## A prescribed film height for WTe2 (sheet) and the share of W replaced by Ta required to reach it

The following question is considered: at which share of W replaced by Ta is a film height of 3.627 Å obtained for WTe2 (sheet), within 0.007 Å? It is answered by calculations with PBEsol in VASP 6.6.1. The settings open to calculation are restricted to 0, 8.33, 14.29 and 25 %.

A value of 3.759 Å results from the first run, at 25 %. The first run was made at the outermost setting available, and the value it gave lies above the target. Only settings on one side therefore remain, and the next run is made at 8.33 %, which gives 3.665 Å.

From a straight line through the two most recent results, the target is expected at about 1.6 %. At 0 %, the closest setting available, 3.626 Å is obtained. This is within the tolerance, and the search ends.

All runs described in the preceding paragraphs are collected in the following table, in the order in which they were performed.

```
share replaced (%)  height (Å)
25                       3.759
8.33                     3.665
0                        3.626
```